**A worked example: pressure and the lattice parameter c of TiAlBi2O6 (P4/mmm)**

Our question: at what pressure does the lattice parameter c of TiAlBi2O6 (P4/mmm) reach 7.67 Å, within 0.01 Å? We answer it with PET-OMAD-S calculations in UPET 0.3.1. We can only run the calculation at a fixed set of settings. These are 0, 1.5, 3 and 6 GPa.

Run one, at 0 GPa, gives 7.69 Å. We are too high at the moment. Recall that pressure usually shortens the lattice parameters. This points us to 1.5 GPa, which gives 7.67 Å. That is within the tolerance, so the search ends.